Finding the share of Ag replaced by In that gives Ag2O3 (Fdd2) a chosen distance to the site's neighbours

For Ag2O3 (Fdd2), the question is which share of Ag replaced by In gives a distance to the site's neighbours of 2.1274 Å, with a tolerance of 0.0300 Å. The runs use PET-OMat-S in UPET 0.3.1. Calculations are available only at 0, 8.33, 12.5 and 25 %.

Starting at 12.5 %, the result is 2.1871 Å. The value is too high, and a single run does not tell which direction to take, so a second run follows at 25 %, giving 2.2412 Å. Since the value moved away from the target, a run on the other side is made at 8.33 %. It yields 2.1799 Å. The last step went the right way but not far enough, so the next run is at 0 %, further on. It gives 2.0391 Å. No available setting meets the target of 2.1274 Å. Its value lies between the results for the neighbouring settings 0 % and 8.33 %, but both miss the tolerance. The nearest is 8.33 %, at 2.1799 Å, and a linear interpolation places the target at about 5.2 %.